Out of 15 crystals that contain tungsten, the search looks for one with a minimum direct gap of 1.953 eV ± 0.040 eV. Each candidate is calculated in turn with G0W0@PBE in VASP. Before the present calculations, each structure was relaxed with rev-vdW-DF2.

The mean atomic mass, known for all candidates, is given in the table below.

```
candidate         mean atomic mass (u)
WMoTe4 (P-6m2)                   131.7
W2SeS3 (P3m1)                     90.5
WMoTe2Se2 (P3m1)                 115.5
WMoSe4 (Cc)                       99.3
WMo3Se8 (Pmm2)                    92.0
WMo3Te5S3 (Pm)                   100.5
WMoTe3S (P3m1)                   115.8
WMo3Te8 (Pmm2)                   124.4
WTeS (Pm)                        114.5
WSe2 (P6_3/mmc)                  113.9
WTe2 (R3m)                       146.3
WMoSe4 (Pmma)                     99.3
WTeS (R3m)                       114.5
WMoSe4 (P-6m2)                    99.3
WMoSe2S2 (P3m1)                   83.6
```

The search draws on a tendency seen in earlier results for crystals that contain tungsten, where those with a higher mean atomic mass mostly have a smaller minimum direct gap. The search starts with WMoTe2Se2, which gives 1.530 eV. Since the result is below target, WMo3Se8 is chosen for its lower mean atomic mass of 92.0 u. It gives 1.412 eV. Against the guiding tendency, the value for WMo3Se8 is further from the target. The search continues, taking this into account, since the mean atomic mass is not decisive on its own. Since the result is below target, WMoSe2S2 is chosen for its lower mean atomic mass of 83.6 u. It gives 1.974 eV. After three runs, WMoSe2S2 is found to meet the target, with 1.974 eV.